Screening of crystals of space group Cmc2_1 for a chosen volume per atom

Calculations with PBE (VASP 6.6.1) were run on one candidate after the other to find which of 12 crystals of space group Cmc2_1 has a volume per atom of 17.60 Å³, with a tolerance of 0.50 Å³.

The table that follows gives the mean atomic mass of each candidate, known in advance.

```
candidate	mean atomic mass (u)
LaTaN2F2	64.3
LaAsO4	46.3
Ba2YInTe5	124.0
Si5Sn	43.2
MgZn2O3	33.8
Mn4CrGeC	50.9
Zr3N2O3	43.7
Tb2GaFe3Sn4	103.0
Lu2FeAs2	111.1
Sc2TiGeO7	29.3
Hf2N2O	80.2
Er4Ni5Ge6	93.2
```

In earlier results for crystals of space group Cmc2_1, a higher mean atomic mass usually came with a larger volume per atom. Candidates were selected with this in mind. The first candidate is Zr3N2O3, with a calculated volume per atom of 14.57 Å³. Since the value is below the target, the next choice is Mn4CrGeC, whose mean atomic mass is higher at 50.9 u. The result is 11.18 Å³. This step, to Mn4CrGeC, took the result away from the target despite the rule of thumb, and the mean atomic mass is therefore not all that matters. Since the value falls short, a candidate with a higher mean atomic mass comes next. That is Er4Ni5Ge6 (93.2 u), which gives 17.84 Å³. This crystal is therefore the one sought, and the search ends here.